## A search among crystals of space group Cm for a specified effective hole mass

This brief records a search among 9 crystals of space group Cm for an effective hole mass of 0.39 mₑ (tolerance 0.02 mₑ). Each candidate is calculated in turn with VASP 6.6.1 at the r2SCAN level. Previous calculations give the following minimum direct gaps for the candidates.

```
candidate    minimum direct gap (eV)
Sc3AlIn3N7                      1.76
CdHgS2                          0.65
SiGeN2O                         4.48
ZnCd5S6                         1.64
Sc3Al3In2N8                     2.29
In5AsP4                         0.81
AlGaIn4P6                       1.43
Si2Ge2Sn                        0.75
MgZnCd2Se4                      1.57
```

Previous calculations on crystals of space group Cm show that a larger effective hole mass is mostly found together with a larger minimum direct gap. The next candidate is chosen with this in mind. For the first candidate, MgZnCd2Se4, the effective hole mass comes out as 0.34 mₑ. The result is too low, so a crystal with a larger minimum direct gap is taken next: ZnCd5S6, with a minimum direct gap of 1.64 eV. It gives 0.36 mₑ. Being too low, the last result points to a larger minimum direct gap. Sc3AlIn3N7, with 1.76 eV, is calculated next and gives 0.75 mₑ. The search ends without a match. Based on the results so far and the rule guiding the search, the wanted crystal should have a minimum direct gap between 1.64 eV and 1.76 eV, yet none of the untried candidates falls in that range. The closest result was that of ZnCd5S6, at 0.36 mₑ.